Calculations with HSE06@PBE in GPAW 26.7.0 were used to determine the strain along [001] under uniaxial stress at which the band gap of AlF3 (ReO3 type) reaches 9.878 eV, within 0.010 eV. The crystal structures had been relaxed with PBEsol before these calculations. No settings other than -1.5, 0, +1.5 and +3 % were considered in the calculations.

The first run, at 0 %, gives 9.991 eV. The result lies above the target. To find the direction, a second run is performed at +1.5 %, which yields 9.874 eV. This value lies within the tolerance, so the search was concluded after two runs.